**Finding the pressure that gives Ti3Al (P6_3/mmc) the elastic constant C33 we want**

We now use VASP 6.6.1 and PBEsol to find out at what pressure the elastic constant C33 of Ti3Al (P6_3/mmc) comes to 262.6 GPa, allowing a tolerance of 1.0 GPa. We are limited to a fixed set of settings here, namely 0, 1.5, 3 and 4.5 GPa, so no other values can be chosen.

Our first calculation is at 0 GPa. The result is 243.9 GPa. Our first run sat at one end of the range of settings, and the value it gave was too low. The only way forward is towards the other end, so we try 3 GPa next and obtain 263.1 GPa. This is within the tolerance, so the search ends here. For the record, interpolation between the runs puts exactly 262.6 GPa at about 2.92 GPa.